The task is to find, among 13 crystals that contain silver, a crystal with a density of 16.1 g/cm³, to within 0.3 g/cm³. Each candidate is calculated separately with WC in GPAW. The mean atomic mass of every candidate is known beforehand and is shown below.

| candidate | structure | mean atomic mass (u) |
|---|---|---|
| Ag3Sn | Fm-3m | 110.6 |
| LaAgO3 | cubic perovskite | 59.0 |
| AgCl | rock salt | 71.7 |
| InAgO2 | R-3m | 63.7 |
| Zr2NiAg | P4/mmm | 87.3 |
| AgPt | P4/nmm | 151.5 |
| LuAgS2 | R-3m | 86.7 |
| Li2AgPSe4 | I-42m | 58.6 |
| GaAgTe2 | I-42d | 108.2 |
| LiAl3Ag2Te6 | P31m | 89.1 |
| AgRu | P4/mmm | 104.5 |
| CuAgSb2 | P-3m1 | 103.7 |
| AgCl | wurtzite | 71.7 |

We can make use of earlier results for crystals that contain silver. In those, the mean atomic mass and the density mostly rise together, so a higher mean atomic mass points to a higher density.

1. First in line is AgCl (wurtzite). The calculated density is 4.6 g/cm³.
2. That is too low, so next we pick a crystal with a higher mean atomic mass: AgPt, at 151.5 u. It gives 15.9 g/cm³.

That is close enough to 16.1 g/cm³, and the search ends with this crystal.